## Screen of crystals of three elements by transverse speed of sound

Using MACE-MPA-0 in MACE 0.3.16, the transverse speed of sound is calculated candidate by candidate until one of the 12 crystals of three elements comes within 0.080 km/s of 2.731 km/s. Listed below is the mean nearest-neighbour distance of the candidates, as found in earlier calculations.

| candidate | mean nearest-neighbour distance (Å) |
|---|---|
| MgMnSe2 (R3m) | 2.57 |
| Fe3Ni5Pt4 (Pmmm) | 2.60 |
| MnFeCo (Fmm2) | 2.47 |
| In3Ni9C (P4/mmm) | 2.35 |
| B5As2P3 (R3m) | 1.99 |
| Pd5PtSi3 (Amm2) | 2.46 |
| Y2PN (P4/mmm) | 2.66 |
| TiNb2N3 (I4/mmm) | 2.12 |
| Li2Mg3Au (P-3m1) | 2.80 |
| ThPbBr6 (P-31c) | 2.89 |
| Co2AgMo (P4/mmm) | 2.62 |
| SiGeS4 (I-4) | 2.17 |

Earlier results for crystals of three elements show that those with a larger mean nearest-neighbour distance mostly have a lower transverse speed of sound. This guides the choice of candidates. The search begins with TiNb2N3, which gives 3.917 km/s. With the result too high, Pd5PtSi3 follows, having a larger mean nearest-neighbour distance of 2.46 Å. It gives 2.221 km/s. The last two results, joined by a straight line, point to a mean nearest-neighbour distance near 2.36 Å. Next is In3Ni9C, whose mean nearest-neighbour distance of 2.35 Å is the closest remaining. The result is 2.746 km/s. The target of 2.731 km/s is met by In3Ni9C, at 2.746 km/s, and the search ends after three runs.